Among crystals that contain yttrium, one crystal with the wanted volume per atom

Calculations with PBE in VASP are used to identify which of 12 crystals that contain yttrium reaches a volume per atom of 18.353 Å³, within 0.300 Å³. The candidates are treated one at a time.

The table below gives the known mean atomic mass of every candidate.

```
candidate            mean atomic mass (u)
YNi2P2C (I4/mmm)                    46.71
YSc4AlN6 (C2/m)                     31.65
YIrC2 (Amm2)                        76.29
LuYO3 (P-3m1)                       62.37
YSc4Al2N7 (I4mm)                    30.05
Y2CuAu (Heusler)                   109.58
Y2NiSi3 (P6/mmm)                    53.46
Y3Ga2N5 (R-3m)                      47.62
YInCu2 (Heusler)                    82.70
YHO2 (Pnma)                         30.48
YAlFe3Si (P6_3/mmc)                 51.92
LaYGa2O6 (P-3m1)                    46.33
```

Previous results for crystals that contain yttrium reveal that the mean atomic mass and the volume per atom tend to rise together, those with a higher mean atomic mass mostly having a larger volume per atom. This helps to narrow the search.

The first candidate is YSc4Al2N7, whose volume per atom comes out as 11.378 Å³.

The result falls short of the target, and the search turns to a higher mean atomic mass. The choice is YInCu2, at 82.70 u, which yields 18.434 Å³.

The result identifies this crystal as the one sought, which concludes the search.